Matching a target density in In8CuAg3 (C222) through the biaxial strain in the (001) plane

Here the goal is a density of 8.525 g/cm³ for In8CuAg3 (C222), within 0.030 g/cm³, and the setting to vary is biaxial strain in the (001) plane. All runs use r2SCAN in VASP 6.6.1. Keep in mind that calculations could only be done for -4.5, -3, -1.5 and 0 %.

A first run at 0 % yields 8.333 g/cm³. Here the physics helps: stretching a crystal usually lowers its density. With the current value too low, the search moves to -1.5 %, giving 8.515 g/cm³. Close enough: the result is within tolerance, and two runs were needed in total.